This section finds the strain along [0001] under uniaxial stress at which Al3AsP2 (P3m1) has a uniaxial stress of −1.1 GPa, within 0.2 GPa. The runs use LDA in CP2K. The available runs are limited to -1.5, -0.75, +0.75 and +1.5 %.

At +1.5 %, the first run gives 2.2 GPa.

So far the value is too high. It is known that more stretching needs more tensile stress. The search therefore moves to +0.75 %, which gives 1.1 GPa.

A straight line through the last two runs reaches the target at about −0.75 %. The nearest setting available is −0.75 %. It gives −1.1 GPa.

With this, the target is reached. Three runs were needed in total.